**Screening crystals of three elements by band gap**

We calculate the band gap of 12 crystals of three elements one by one with mBJ in VASP until one reaches 5.70 eV within 0.20 eV. Before these calculations, the crystal structures are relaxed with PBE.

The table below lists the known mean atomic mass of every candidate.

```
candidate	structure	mean atomic mass (u)
SiGe3O8	P2	31.2
TaNbSe5	Cm	95.5
Y2InN3	P-3m1	55.8
CdZnS2	R3m	60.5
WSiO4	I-4m2	46.0
YHO2	Pnma	30.5
NaYbSe2	R-3m	88.5
Ga2InP3	Cmc2_1	57.9
AlGaO3	R32	28.9
Mg2Zn3O5	R3m	32.5
Zn5CdO6	P3m1	44.6
GaAlN2	Pmn2_1	31.2
```

For crystals of three elements, earlier results link a higher mean atomic mass to a mostly smaller band gap, and the search relies on this link.

The first candidate is WSiO4, and its band gap comes out as 2.26 eV. Since the result is too low, the next candidate has a lower mean atomic mass. We choose AlGaO3 (28.9 u) and obtain 5.65 eV. The result matches the target within the tolerance, which identifies this crystal as the one sought.